The task is to find which of 17 films with (010) faces has an ionisation energy of 5.05 eV, within 0.20 eV. The ionisation energy is calculated for one candidate at a time with PBEsol in GPAW 26.7.0. Values of mean nearest-neighbour distance for each candidate, from earlier calculations, are listed below.

```
candidate        crystal structure    film  mean nearest-neighbour distance (Å)
Ga2S3(010)                      Cc   9.6 Å                                 2.25
LiC(010)                      Immm  12.1 Å                                 1.72
AlIn2Sb2P(010)                Imm2  11.0 Å                                 2.61
ZrGeO4(010)                   Cmmm   6.7 Å                                 1.91
Ge2BiSbTe5(010)                 Cm   6.1 Å                                 2.76
SiGeN2O(010)                    Cc   8.5 Å                                 1.69
SiGeO4(010)                   Cmmm  15.3 Å                                 1.81
Na3AlGeSe(010)                Ima2  13.8 Å                                 2.75
Li4BrCl3(010)                 C2/m   5.5 Å                                 2.48
Si3Ge3SnC(010)                  Cm   7.7 Å                                 2.16
ZnGeN2(010)                 Pna2_1   9.6 Å                                 1.87
In2IBr(010)                   Amm2   7.0 Å                                 2.97
Al4AsP3(010)                    Cm   3.9 Å                                 2.31
IrAs2(010)                  P2_1/c   6.1 Å                                 2.41
TaNO(010)                   P2_1/c  10.1 Å                                 1.98
InI(010)                      Cmcm   6.2 Å                                 3.18
Ga3SbAs2(010)                   Cc   7.1 Å                                 2.46
```

Among films with (010) faces, a larger mean nearest-neighbour distance has mostly been found together with a lower ionisation energy in earlier results. This trend is used to select candidates. AlIn2Sb2P(010) is calculated first and gives 4.53 eV. Too low. Moving to a smaller mean nearest-neighbour distance, the next run is Ga3SbAs2(010) (mean nearest-neighbour distance 2.46 Å), with a result of 4.82 eV. Fitting a straight line to the last two points, the target corresponds to a mean nearest-neighbour distance near 2.34 Å. Al4AsP3(010), at 2.31 Å, is the nearest candidate left and yields 5.95 eV. A linear estimate from the last two results gives a mean nearest-neighbour distance of roughly 2.43 Å. The closest remaining candidate is IrAs2(010) (2.41 Å), with a result of 5.00 eV. This meets the target of 5.05 eV, so the search ends with this crystal after four runs.